The share of As replaced by P required for Al4GaAs5 (I-4) to have a band gap of 1.661 eV, within a tolerance of 0.007 eV, is found through a series of PBE+D3(BJ) calculations in CP2K. All structures had been relaxed with PBEsol prior to the calculations reported here. Runs can be carried out at 0, 20, 60, 80 and 100 %, and at no other setting.

The search begins at 80 %, where the result is 1.646 eV. This value is too low, and a single run does not show which direction to take, so a second run is made at 20 %. It gives 1.538 eV.

The last step moved in the wrong direction, so the next run is made on the other side, at 100 %. It gives 1.680 eV. The search ends without a setting that satisfies the tolerance. The results for 80 % and 100 %, adjacent among the available settings, bracket the target of 1.661 eV without falling within the tolerance of it. The closest result is 1.646 eV, obtained with 80 %. A straight line between the two results meets the target near 89 %.